The target was a density of 5.942 g/cm³ for Na3Ag3I2O2 (P-4m2), with a tolerance of 0.010 g/cm³, and the setting to find was the biaxial strain in the (001) plane. All runs used PBEsol in VASP. Runs were possible at -2, -1, 0, +1 and +2 % and at no other settings.

At +1 %, the first result was 5.772 g/cm³. With the result too low, I used the fact that stretching a crystal usually lowers its density to pick the side of the next step. 0 % gave 5.831 g/cm³. A linear estimate from the previous two points gave about −1.9 %. I ran the nearest available setting, −2 %, which gave 5.936 g/cm³. The result was within the tolerance, which ended the search after three runs.